Search over pressure for a target mean nearest-neighbour distance in CoBC (P-6m2)

This section determines the pressure that gives CoBC (P-6m2) a mean nearest-neighbour distance of 1.847 Å, within 0.001 Å, from PBE calculations in GPAW 26.7.0. The available settings are limited to 0, 1.5, 3 and 6 GPa.

A first run at 0 GPa gives a value of 1.851 Å. We know that pressure usually brings the atoms closer together. As the present value is too high, the search continues with 3 GPa and obtains 1.843 Å. From a straight line through the two most recent runs, the target lies at roughly 1.5 GPa. At 1.5 GPa, the closest available setting, we find 1.847 Å. This lies within the tolerance of the target, and the search ends here.